Target: a transverse speed of sound of 3.77 km/s, within 0.08 km/s, among 8 crystals that contain magnesium. Method: PBEsol in VASP, one candidate per run. For every candidate, the mean atomic mass is known in advance:

| candidate | mean atomic mass (u) |
|---|---|
| Mg2InAgSe4 (I-42m) | 73.4 |
| Mg3Zn2O5 (R-3m) | 28.4 |
| Rb2MgC2O6 (R-3m) | 28.7 |
| MgZn2Cd3S6 (C2) | 57.1 |
| MgTiO3 (R-3) | 24.0 |
| Mg2Ni3B (R-3m) | 39.2 |
| Mg4SiPb (P4/mmm) | 55.4 |
| MgGeO2 (R-3m) | 32.2 |

For crystals that contain magnesium, earlier results suggest that the mean atomic mass and the transverse speed of sound mostly move in opposite directions. Candidates with a higher mean atomic mass are therefore expected to have a lower transverse speed of sound. We start with Mg2InAgSe4. Its transverse speed of sound comes out as 1.76 km/s. Because the last result falls short of the target, Mg2Ni3B is taken next for its lower mean atomic mass of 39.2 u. Its result is 3.80 km/s. This value satisfies the tolerance, and the search among the crystals stops with this one.